### Search over biaxial strain in the (001) plane for a target strain normal to the plane in Mn2CoNi (P2/m)

This search looks for the biaxial strain in the (001) plane that brings the strain normal to the plane of Mn2CoNi (P2/m) to -1.13 % within 0.10 %. All runs use PBEsol in VASP 6.6.1. Only the settings -2.4, -1.2, +1.2 and +2.4 % were available for the runs.

At -2.4 %, the first run yields 1.17 %.

The value so far is too high. Since a crystal that is stretched in a plane usually gets thinner across it, the next setting is -1.2 %, which gives 0.58 %.

A straight line through the last two runs reaches the target at about +2.3 %. The nearest available setting is +2.4 %, which gives -1.15 %.

With this value inside the tolerance, the search stops after three runs.